### The shear modulus across crystals that contain oxygen: looking for a given value

There are 12 crystals that contain oxygen to choose from. The target is a shear modulus of 71 GPa, with a tolerance of 3 GPa. The candidates are calculated one after another with MACE-MPA-0 in MACE. For each candidate, the formation energy is already known from earlier work. The table shows these values.

\begin{tabular}{lr}
\hline
candidate & formation energy (eV/atom) \\
\hline
HfO2 (P4\_2/mnm) & -3.7127 \\
CaZnCd2O4 (P3m1) & -1.6709 \\
Cs4NaLi3Si2O8 (P1) & -2.2332 \\
ZrHfTa2O8 (Pmmm) & -3.1338 \\
ZrTaNbO6 (P3m1) & -2.8204 \\
Zr7Pb2O16 (R-3) & -3.1512 \\
Zn6TeSO4 (Cm) & -1.1487 \\
NaSn2BiO6 (C2/m) & -1.5732 \\
Ca2ScAuO4 (P4/mmm) & -2.2650 \\
Hf2SiSnO8 (P-1) & -2.8375 \\
LiTaO3 (Cmcm) & -2.7084 \\
Al2GeSnO6 (R3) & -2.1812 \\
\hline
\end{tabular}

Earlier results for crystals that contain oxygen show a trend. Those with a higher formation energy mostly have a lower shear modulus. We use this to guide the choice.

The first candidate is Ca2ScAuO4. Its shear modulus comes out as 33 GPa. The result falls short of the target. The next crystal needs a lower formation energy. Zr7Pb2O16 fits this with -3.1512 eV/atom. Its result is 71 GPa. The result lies within the tolerance. This crystal is the answer, found after two runs.